Finding the thickness of a hydrogen-capped film with (110) faces that gives SiC (zinc blende) a set band gap

The task: find the thickness of a hydrogen-capped film with (110) faces that gives SiC (zinc blende) a band gap of 3.54 eV, within 0.02 eV. We calculate with GLLB-SC in GPAW 26.7.0. The geometries are those relaxed with PBE, not with the method used for the values. Our data set gives results at 4.7, 6.2, 7.8 and 9.3 Å only.

We start at 4.7 Å. The result is 4.46 eV.

The first run used a setting at one end of the range and gave a value that is too high. Only settings on one side remain. The next run therefore uses 6.2 Å, which gives 4.12 eV.

The direction is right, the step too short. At 9.3 Å the result is 3.48 eV.

The target lies between the results at 6.2 Å and 9.3 Å. So we try 7.8 Å, between the two. It gives 3.53 eV.

This is close enough. We end the search here.